Search among films that contain palladium for a set maximum atomic spin moment

The search covers 9 films that contain palladium, and ends when a candidate with a maximum atomic spin moment of 3.17 μB, within 0.10 μB, is found. Each PBEsol calculation is done in VASP. Earlier calculations give the following density of states near the Fermi level for the candidates:

| candidate | crystal structure | film | DOS within 0.2 eV of the Fermi level (states/eV per atom) |
|---|---|---|---|
| MnCoNiPd(110) | – | 8 Å, Co at the surface | 1.13 |
| Ni3PdPt(100) | – | 7 Å, Pt at the surface | 1.76 |
| Co3Pd2(110) | I4/mmm | 3.7 Å | 1.28 |
| Fe2PdPt(100) | I4/mmm | 3.8 Å | 0.95 |
| Co3Pd(100) | Imm2 | 6.4 Å | 1.28 |
| FePd3(111) | Cu3Au type | 4.4 Å | 1.03 |
| FeNi4Pd2(100) | C2/m | 4.2 Å | 1.59 |
| Ni5Pd3Pt2(110) | – | 9 Å, Pt at the surface | 1.64 |
| FeCo3Ni3Pd2(11-20) | – | 8 Å, Fe at the surface | 1.18 |

For films that contain palladium, previous results suggest that the maximum atomic spin moment is mostly smaller when the density of states near the Fermi level is higher, and the candidates are chosen with this in mind.

The first calculation, for FePd3(111), gives a maximum atomic spin moment of 3.28 μB. The value is above the target. The next candidate has a higher density of states near the Fermi level: MnCoNiPd(110), at 1.13 states/eV per atom, which gives 3.50 μB. The result for MnCoNiPd(110) moved away from the target, against the rule of thumb, so the density of states near the Fermi level is not all that counts. As the result is too high, the search moves to a higher density of states near the Fermi level, choosing FeCo3Ni3Pd2(11-20) (1.18 states/eV per atom). This gives 3.10 μB. This is the crystal that matches 3.17 μB, so the search finishes here.